# The strain normal to the plane of Si5Ge3C4 (Pm) as a function of biaxial strain in the (100) plane: locating a target value

The question is at which biaxial strain in the (100) plane the strain normal to the plane of Si5Ge3C4 (Pm) reaches -0.94 %, within 0.20 %. We answer it with r2SCAN calculations in VASP 6.6.1. No settings other than -2.4, -1.2, +1.2 and +2.4 % can be used for a run.

The starting point is -2.4 %, with a result of 2.09 %. Known from physics: a crystal that is stretched in a plane usually gets thinner across it. With the current value too high, the search moves to +1.2 % and obtains -1.01 %. With this, the target of -0.94 % is met within the tolerance, and the search stops.